The goal here is to find, among 14 crystals of two elements, a crystal with a band gap of 1.4 eV, within 0.3 eV. Each candidate is calculated separately with DD-RSH-CAM in VASP. The structures used here come from an earlier relaxation with HSE06, not with the method of the present calculations. Here are the candidates with their mean atomic mass, which is known in advance.

| candidate | structure | mean atomic mass (u) |
|---|---|---|
| MgS | wurtzite | 28.18 |
| HfS2 | Pca2_1 | 80.87 |
| SiO2 | P4_12_12 | 20.03 |
| ScN | zinc blende | 29.48 |
| CdSe | zinc blende | 95.69 |
| InI | Cmcm | 120.86 |
| ZrO2 | Pca2_1 | 41.07 |
| SiC | zinc blende | 20.05 |
| BaO2 | I4/mmm | 56.44 |
| GaN | rock salt | 41.87 |
| LiO | P4_2/mnm | 11.47 |
| ZnTe | P6_422 | 96.49 |
| InCl | Cmcm | 75.13 |
| SiGe | zinc blende | 50.36 |

The choice of candidate is guided by earlier results for crystals of two elements, in which a higher mean atomic mass mostly came with a smaller band gap.

First, we calculate BaO2. The result is 5.5 eV. Since the result is above the target, we look for a higher mean atomic mass. ZnTe, at 96.49 u, gives 1.3 eV. This result meets the tolerance, so this crystal is the one we wanted.